Target: a band gap of 1.014 eV (tolerance 0.020 eV) for Sr2CuTeO6 (I4/m), to be reached by adjusting the strain along [001] under uniaxial stress. Method r2SCAN, code GPAW. No settings other than -0.75, 0, +0.75 and +1.5 % can be run.

Starting at -0.75 % gives 0.677 eV. Because the first run sat at the edge of the range and its value was too low, the search can only move in one direction. 0 % is next and yields 0.793 eV. From the last two runs, a linear estimate gives roughly +1.43 %. The closest setting that can be used is +1.5 %. It yields 1.014 eV. This meets the target: +1.5 % gives 1.014 eV.